This search finds the biaxial strain in the (001) plane that brings the density of TiSb2 (I4/mcm) to 7.56 g/cm³, with a tolerance of 0.01 g/cm³. All runs were done with PBEsol in the unnamed code. Only the settings 0, +0.5, +1 and +1.5 % can be used here, so any value in between has to be judged from these runs.

Starting at +1 %, we obtain 7.61 g/cm³. At this point the result is too high. It is known that stretching a crystal usually lowers its density. Following that, the next run uses +1.5 %, and the value there is 7.56 g/cm³. That result is close enough to the target, and the search ends.